**On the choice of strain along [0001] under uniaxial stress that gives CoAg (R-3m) a desired mean nearest-neighbour distance**

This section follows a search for the strain along [0001] under uniaxial stress that gives CoAg (R-3m) a mean nearest-neighbour distance of 2.666 Å, within 0.001 Å, the mean nearest-neighbour distance being calculated with PBEsol in VASP. At our disposal are runs at the settings 0, +0.75, +1.5 and +2.25 % and at no others, and it is within this set that the answer has to be found.

A first calculation at 0 % yields 2.670 Å. The search began at an end of the available settings, where the result proved too high. With every remaining option on the opposite side, the natural next step was +0.75 %, and it produced 2.666 Å. The result falls within the tolerance of the target, and the search is complete after two runs.